### Tuning the volume per atom of BaSrTi2O6 (P4/mmm) through the pressure

We searched for the pressure that gave BaSrTi2O6 (P4/mmm) a volume per atom of 12.05 Å³, within 0.02 Å³. The calculations used rigid-ion Morse in LAMMPS 22 Jul 2025. Runs were possible only at 0, 1.5, 3 and 6 GPa.

The search began at 0 GPa, which gave 12.45 Å³. So far the result was too high. It is known that pressure lowers the volume per atom. That pointed to 1.5 GPa as the next setting. The run gave 12.34 Å³. We drew a straight line through the last two results. It hit the target near 5.5 GPa. We ran the closest setting, 6 GPa, and got 12.04 Å³. The target of 12.05 Å³ was met at 6 GPa, with 12.04 Å³. That took three runs.